Using PET-OMat-S in UPET, we calculate the mean nearest-neighbour distance of 13 crystals that contain nickel one by one until one reaches 1.94 Å within 0.01 Å.

The known mean atomic mass of all candidates appears in the table below.

\begin{tabular}{lr}
\hline
candidate & mean atomic mass (u) \\
\hline
Al2GaNi2 (P3m1) & 48.2 \\
Ni3Pd5 (Cmm2) & 88.5 \\
CoNiIrSi6 (Imm2) & 53.2 \\
Al3CoNi (R3m) & 39.7 \\
Al4NiCu3 (P4/mmm) & 44.7 \\
FeCoNi4Pt3 (Cm) & 103.9 \\
TiAlCoNi (P4mm) & 48.1 \\
NiAs2 (Pnnm) & 69.5 \\
Co2NiPt4Ir (P4/mmm) & 143.6 \\
CaCoNiGe2 (I-4m2) & 60.6 \\
MgCdNi4O8 (I-4m2) & 35.7 \\
NiPd (P3m1) & 82.6 \\
CoNiSi2 (P4/mmm) & 43.4 \\
\hline
\end{tabular}

Earlier results for crystals that contain nickel show that those with a higher mean atomic mass mostly have a larger mean nearest-neighbour distance. This guides the choice of candidates.

We begin with TiAlCoNi, which gives 2.53 Å.

Too high. The next candidate, MgCdNi4O8, has a lower mean atomic mass (35.7 u) and yields 1.94 Å.

With this result the search finds its crystal and stops after two runs.